Which of 9 crystals that contain tantalum has a density of 12.20 g/cm³, within 0.30 g/cm³? The density is calculated with revPBE in SIESTA 5.4.2 for one candidate at a time.

For each candidate the mean atomic mass is known in advance:

```
candidate	mean atomic mass (u)
TaNb2VN4 (R3m)	59.22
LaTaSi2O8 (I-4m2)	42.00
LaTi2TaO8 (I-4m2)	45.30
TaWC2 (P4/mmm)	97.20
Ta3Mo2C5 (Immm)	79.48
CaMg4Ta (P-6m2)	53.04
TaNb3C4 (Imm2)	63.46
Ta3AlC (Pm-3m)	116.37
TiTaO4 (Cmmm)	48.80
```

Earlier results for crystals that contain tantalum show that those with a higher mean atomic mass mostly have a higher density. This guides the choice of candidates. The first candidate is LaTi2TaO8, with a density of 5.54 g/cm³. That is too low. Next comes a crystal with a higher mean atomic mass: TaWC2, at 97.20 u. It gives 14.74 g/cm³. From a straight line through the last two points, the target corresponds to a mean atomic mass of about 82.87 u. Ta3Mo2C5, at 79.48 u, comes nearest among those left and yields 11.99 g/cm³. This crystal is the one sought. Search complete.